The question is which of 10 crystals of space group Pmn2_1 has a volume per atom of 15.688 Å³, to within 0.200 Å³. The volume per atom is calculated for one candidate at a time with UPET at the PET-OMat-S level.

The following table lists the known mean atomic mass of all candidates.

| candidate | mean atomic mass (u) |
|---|---|
| PdPtSiGe | 100.55 |
| MnFeP2 | 43.18 |
| CoAgGe2 | 78.02 |
| HfPtSi2 | 107.44 |
| TiNiSi2 | 40.68 |
| HfVSi2 | 71.40 |
| ScNbRu2Si2 | 66.03 |
| CoCuSn2 | 89.97 |
| ZrTiSi2 | 48.82 |
| NbVO5 | 31.98 |

The choice is guided by earlier results for crystals of space group Pmn2_1, in which the volume per atom is mostly larger where the mean atomic mass is higher.

The first candidate is PdPtSiGe, whose volume per atom comes out at 15.991 Å³. The next candidate, CoCuSn2, has a lower mean atomic mass, namely 89.97 u, since the last result was too high. Its value is 17.199 Å³. That CoCuSn2 moves the result away from the target indicates that the mean atomic mass is only a partial guide. The search is continued. Being too high, the result points towards a lower mean atomic mass. The choice falls on ScNbRu2Si2 (66.03 u), which gives 15.517 Å³. This is the crystal that was sought, and the search ends after three runs.